The question here is which of 10 crystals that contain boron has an effective electron mass of 0.32 mₑ to within 0.02 mₑ. We calculate the effective electron mass candidate by candidate with r2SCAN+D4, using the unnamed plane-wave code. For reference, the table below lists the band gap of each candidate, taken from earlier calculations.

| candidate | band gap (eV) |
|---|---|
| SiBPN4 (R3) | 4.81 |
| B2PN (Pmn2_1) | 0.53 |
| GaBAsN (P-6m2) | 0.30 |
| B6P5N (P31m) | 0.99 |
| B3PN2 (Cmc2_1) | 3.34 |
| Ga2BP3 (Imm2) | 1.03 |
| B2PN (Amm2) | 1.15 |
| B2PN (P-6m2) | 0.56 |
| B3P2N (Cmc2_1) | 1.86 |
| InAg2BS4 (I-4) | 1.50 |

For crystals that contain boron, earlier results indicate that the effective electron mass is mostly larger where the band gap is larger. We rely on this when choosing candidates.

First in line is B3P2N. Its effective electron mass is 0.36 mₑ.

This is too high, so we turn to a crystal with a smaller band gap: B2PN (Amm2), whose band gap is 1.15 eV. It gives 0.48 mₑ.

B2PN (Amm2) does not follow the rule of thumb: its result lies further from the target, so the band gap is not the whole story. The search continues. Being above the target, this calls for a candidate with a smaller band gap. B2PN (P-6m2), at 0.56 eV, gives 0.12 mₑ.

From a linear estimate based on the last two results, the target corresponds to a band gap near 0.89 eV. The closest remaining candidate is B6P5N (0.99 eV), which yields 0.32 mₑ.

This meets the target of 0.32 mₑ within the tolerance, so the search ends with this crystal.